I sought, among 12 crystals that contain barium, a crystal with an elastic constant C12 of 110.12 GPa within 4.00 GPa. The elastic constant C12 was computed with PET-OMat-S in UPET 0.3.1, one candidate at a time.

Earlier calculations provide the mean nearest-neighbour distance of every candidate, and I collect them here.

\begin{tabular}{lrr}
\hline
candidate & structure & mean nearest-neighbour distance (Å) \\
\hline
BaCoNiAs2 & I-4m2 & 2.57 \\
Ba2TaMnO6 & P4/mmm & 2.17 \\
BaReO3 & P6\_3/mmc & 2.23 \\
BaS & rock salt & 3.23 \\
Ba2CaTeO6 & Fm-3m & 2.20 \\
Ba3SrO4 & Pm-3m & 2.77 \\
BaHfTi2O6 & P4/mmm & 2.09 \\
Ba2MnTeO6 & Fm-3m & 2.19 \\
Ba2VRuO6 & P4/mmm & 2.15 \\
BaNi2SiGe & I4mm & 2.53 \\
BaSrSi & half-Heusler & 3.39 \\
Ba2NbInO6 & P4/mmm & 2.21 \\
\hline
\end{tabular}

My choice is guided by earlier results for crystals that contain barium, in which those with a larger mean nearest-neighbour distance mostly show a lower elastic constant C12.

I began with Ba3SrO4, for which the elastic constant C12 comes out as 42.05 GPa.

The result is below the target. Moving to a smaller mean nearest-neighbour distance, I took BaHfTi2O6, at 2.09 Å, which gives 139.90 GPa.

A straight line through the last two results puts the target at a mean nearest-neighbour distance of about 2.30 Å. Of the remaining candidates, BaReO3 comes nearest, at 2.23 Å, and it gives 48.25 GPa.

A linear estimate from the last two results places the target near a mean nearest-neighbour distance of 2.14 Å. The closest remaining candidate is Ba2VRuO6 (2.15 Å), which gives 111.94 GPa.

The search is over: this is the crystal that meets the target of 110.12 GPa.